The in-plane stress of MgZn3O4 (P3m1) depends on the biaxial strain in the (0001) plane. We look for the biaxial strain in the (0001) plane at which it equals −2.0 GPa, within 0.2 GPa. All runs use PBEsol in Quantum ESPRESSO. The allowed settings are -1, -0.5, +0.5 and +1 %, and no others.

Step 1: run at −0.5 %. The value is −1.0 GPa. Physics helps here: more stretching needs more tensile stress. The current value is too high. So we move to −1 %. Its result is −2.1 GPa. This lies within the tolerance, so we are done.